## Matching a set band gap for Mg2GeS2O2 (Cm) by varying the biaxial strain in the (001) plane

The aim is to find the biaxial strain in the (001) plane at which the band gap of Mg2GeS2O2 (Cm) reaches 1.013 eV, to within 0.010 eV. This is determined from calculations with PBEsol in VASP. Calculations are available only at -1.2, 0, +1.2 and +2.4 %.

At 0 %, the first calculation gives 1.041 eV. This lies above the target. To establish the direction, a second run is carried out at +2.4 %, which gives 1.106 eV. A linear estimate from the last two runs puts the target at roughly -1.0 %. The closest setting available is -1.2 %, and it gives 0.988 eV. Neither -1.2 % nor 0 % gives a result within the tolerance, although the target, 1.013 eV, lies between them. The closer of the pair is -1.2 %, at 0.988 eV. Interpolating linearly between them gives an estimate of about -0.6 %.